## How the biaxial strain in the (0001) plane controls the Fermi velocity of Tl (hcp)

We seek the biaxial strain in the (0001) plane at which Tl (hcp) has a Fermi velocity of 10.76 ×10⁵ m/s. A deviation of 0.02 ×10⁵ m/s is accepted. The Fermi velocity is calculated with PBE, using the unnamed code. Runs are possible at -1, -0.5, 0, +0.5 and +1 %, and at no other setting.

The search starts at 0 %, which gives 10.53 ×10⁵ m/s. So far the value is too low. To learn which way to go, we calculate at −1 % as well. This gives 10.77 ×10⁵ m/s. That value falls within the tolerance, and the search stops here.